**Tuning the volume per atom of Sn (diamond) by biaxial strain in the (001) plane**

Runs with LDA in SIESTA are used to pin down the biaxial strain in the (001) plane at which the volume per atom of Sn (diamond) equals 33.635 Å³, to within 0.050 Å³. For reference, the available settings are -3, -2, -1 and 0 %, and no others.

At 0 % the calculation returns 34.304 Å³. Because stretching a crystal usually gives it more volume, and the current value is too high, -2 % is the setting to try next. It gives 33.609 Å³. That is near enough to 33.635 Å³. Search finished after two runs. Between the runs, an interpolation puts the exact value of 33.635 Å³ at about -1.93 %.